Which of 11 crystals that contain cadmium had a band gap of 0.96 eV, within 0.10 eV? The band gap was calculated for one candidate at a time with PBEsol in GPAW. The structures used here had first been relaxed with PBE.

Before the search, the mean atomic mass was on hand for all candidates:

```
candidate,structure,mean atomic mass (u)
Cd2TeS,R-3m,96.1
Mg2Cd2HgTe5,P3m1,111.2
Cd3BiP,Cmme,115.4
CdSiO3,R32,37.7
CdPbSe2,R3m,119.4
LiCdAsO4,I-4,36.9
Mg2CdHgTe3S,Pmm2,97.1
ZnCd3S4,P-43m,66.4
Sr2CdReO6,Fm-3m,57.0
Mg2Cd2Te3Se,Amm2,91.9
ZnAl4CdO8,F-43m,29.6
```

Earlier results for crystals that contain cadmium showed that those with a higher mean atomic mass mostly had a smaller band gap, and this guided the choice.

First came ZnCd3S4, and its band gap turned out to be 1.09 eV. Too high, and the search moved to a higher mean atomic mass, choosing Cd2TeS (96.1 u), which gave 0.00 eV. The value was too low, pointing to a lower mean atomic mass. The next candidate, Mg2Cd2Te3Se with 91.9 u, gave 1.03 eV. The match was close enough to 0.96 eV, and the search among the crystals ended with this one.